The task is set for AlGa2InAs4 (R3m). At which strain along [0001] under uniaxial stress does its volume per atom come to 24.96 Å³, within 0.02 Å³? Calculations with PBE in VASP are used to answer this. No settings other than -3, -2, -1 and 0 % can be used for the runs.

A first run at 0 % gives 25.11 Å³. -2 % is chosen next. The reason is that the current value is too high and stretching a crystal usually gives it more volume. The run at -2 % gives 24.82 Å³. The last two runs are joined by a straight line. It meets the target at about -1.0 %. At -1 %, the nearest setting, 24.96 Å³ is found. At -1 %, 24.96 Å³ is obtained. This meets the target of 24.96 Å³. In all, three runs were made.